Which of 12 nickel-doped crystals that contain oxygen has a gap between filled and empty levels of 0.310 eV, within 0.060 eV? The gap between filled and empty levels is calculated with r2SCAN in the unnamed plane-wave code, one candidate at a time. Earlier calculations give the change in volume per atom of each candidate, listed in the table below.

```
candidate,crystal structure,defect,change in volume (%)
Ga4CdO7,C2/c,"Ni-doped, cell of 24 atoms",-0.02
LiTaO3,R3c,"Ni-doped, cell of 40 atoms",-2.20
Al2O3,R-3c,"Ni-doped, cell of 70 atoms",0.45
Li6BrClO2,P4/mmm,"Ni-doped, cell of 30 atoms",0.50
LiNbO3,R-3,"Ni-doped, cell of 40 atoms",-0.67
Ba2CuO2F,R-3m,"Ni-doped, cell of 42 atoms",-0.20
MgO,rock salt,"Ni-doped, cell of 54 atoms",-0.14
Ga2O3,C2/m,"Ni-doped, cell of 30 atoms",-0.06
CrFeO3,R-3,"Ni-doped, cell of 40 atoms",-0.59
GeO2,P3_121,"Ni-doped, cell of 27 atoms",0.19
BaSrTi2O6,R3m,"Ni-doped, cell of 40 atoms",-1.62
MgAl2O4,Cmcm,"Ni-doped, cell of 70 atoms",0.20
```

Among nickel-doped crystals that contain oxygen, a larger change in volume per atom mostly goes with a larger gap between filled and empty levels, according to earlier results. This helps us choose the next candidate.

1. Our first choice is Ni-doped Ga2O3, which gives 1.292 eV.
2. Too high. We therefore choose Ni-doped BaSrTi2O6, whose change in volume per atom is smaller (−1.62 %), and find 0.755 eV.
3. The result is above the target. The next candidate should have a smaller change in volume per atom, so we take Ni-doped LiTaO3 (−2.20 %) and obtain 0.000 eV.

At this point the search stops without a match. From the results so far and the rule that guided the search, the crystal we want should have a change in volume per atom between −2.20 % and −1.62 %, yet none of the untried candidates falls in that range. The closest result came from Ni-doped LiTaO3, with 0.000 eV.